**Adjustment of strain along [100] under uniaxial stress to reach a target mean nearest-neighbour distance in Mg5ZnO6 (C2/m)**

The search concerns Mg5ZnO6 (C2/m) and asks which strain along [100] under uniaxial stress brings its mean nearest-neighbour distance to 2.03 Å, within 0.01 Å. The answer is obtained from PBEsol calculations in VASP 6.6.1. Calculations are available only at -3.6, -2.4, -1.2 and 0 %.

Initially, a run is made at 0 %. It returns 2.10 Å. The value obtained so far is too high. Since stretching a crystal usually moves its atoms apart, the next setting is -1.2 %, which gives 2.08 Å. On a linear estimate from the last two points, the target would be met at about -4.2 %. A run at -3.6 %, the nearest setting available, gives 2.03 Å. This lies within the tolerance, and no further runs are required.